### Tuning the volume per atom of Ba2CoH6O6 (P2_1/c) by changing the biaxial strain in the (010) plane

For Ba2CoH6O6 (P2_1/c), we looked for the biaxial strain in the (010) plane at which the volume per atom was 11.690 Å³, give or take 0.030 Å³. We ran SevenNet-l3i5 in SevenNet at one setting after another. We could only run calculations at 0, +1.2, +2.4 and +3.6 %, so we limited the search to these settings.

Our first run was at 0 %. It gave 11.105 Å³. We were too low at this stage. Since stretching a crystal usually gives it more volume, we moved to +1.2 %, on the side that should correct this. That run gave 11.293 Å³. A linear estimate from the last two runs put the target near +3.7 %. We used +3.6 %, the closest setting we could take, and obtained 11.678 Å³. Since this was close enough to the target of 11.690 Å³, no further runs were needed.

To review the procedure, the table below shows every run in the order in which it was performed.

| strain (%) | volume per atom (Å³) |
|---|---|
| 0 | 11.105 |
| 1.2 | 11.293 |
| 3.6 | 11.678 |